### Screening crystals that contain bismuth for a wanted value of minimum direct gap

I search 16 crystals that contain bismuth for a minimum direct gap of 1.917 eV, allowing 0.100 eV. One candidate at a time, I compute the minimum direct gap with PBE0 in VASP. All structures were first relaxed with PBE, and I used them as they were.

Known in advance is the mean atomic mass of each candidate, as follows.

```
candidate          mean atomic mass (u)
Ti3Bi4O12 (C2/m)                   61.7
BiSb (R3m)                        165.4
CsBiTeSe (Pmm2)                   137.1
TaPb2BiS6 (C2/m)                   99.7
BaMg2Bi2 (P-3m1)                  120.8
K2CuBiBr6 (Fm-3m)                  83.0
KNaBi2O6 (R3)                      57.6
Li6BiP (P-6m2)                     35.2
BiFeO3 (R3c)                       62.6
Al5BiSb4 (R3m)                     83.1
Tl3BiF6 (Fm-3m)                    93.6
NaBiS2 (R-3m)                      74.0
KZrTiBiO6 (Cm)                     48.3
GaIn2BiO6 (R3)                     60.4
NaBiBr2F2 (P4mm)                   71.6
AlBBiAs (P3m1)                     80.4
```

In earlier results for crystals that contain bismuth, the minimum direct gap is mostly smaller when the mean atomic mass is higher. This tells me which candidate to try. For Ti3Bi4O12, my first candidate, I obtain 4.616 eV. Too high. I move to a higher mean atomic mass and choose CsBiTeSe (137.1 u), which gives 1.792 eV. A straight line through the last two results puts the target at a mean atomic mass of about 133.8 u. Of the crystals left, BaMg2Bi2 comes nearest (120.8 u), and it gives 1.643 eV. The value for BaMg2Bi2 moved the wrong way. The mean atomic mass is clearly not the only thing that counts, and I continue. Since that falls short, I pick TaPb2BiS6, with the lower mean atomic mass of 99.7 u. Its result is 1.901 eV. That matches the target of 1.917 eV within the tolerance, so I stop here.